For Mg2Zn2Te3S (Pm) we seek the biaxial strain in the (001) plane that brings its density to 4.459 g/cm³, allowing a tolerance of 0.007 g/cm³. The calculations are run with PBEsol in VASP. The calculations can be carried out only at the following settings: -0.8, 0, +0.8 and +1.6 %.

The first run, at 0 %, gives 4.415 g/cm³. Our value is too low at this stage. Since stretching a crystal usually lowers its density, the next setting to try is -0.8 %, and it gives 4.463 g/cm³. This lies within the tolerance, so we are finished after two runs.